**Finding the strain along [11-20] under uniaxial stress that gives Ge2As2Te5 (P-3m1) the wanted volume per atom**

The question for Ge2As2Te5 (P-3m1) is at which strain along [11-20] under uniaxial stress its volume per atom reaches 27.679 Å³, within 0.007 Å³. I am answering it with rev-vdW-DF2 calculations in VASP 6.6.1. Runs are possible only at 0, +0.5, +1 and +1.5 %, so the answer has to come from these settings.

At 0 % I get 27.631 Å³.

The value so far was too low. Since stretching a crystal usually gives it more volume, I moved to +1 %, on the side this points to, and obtained 27.743 Å³.

A straight line through the last two runs reaches the target at about +0.43 %. The nearest available setting is +0.5 %, which gives 27.679 Å³.

That is close enough to the target of 27.679 Å³, and the search ends here.

I have collected every run mentioned above in the following table, in the order in which I made them.

| strain (%) | volume per atom (Å³) |
|---|---|
| 0 | 27.631 |
| 1 | 27.743 |
| 0.5 | 27.679 |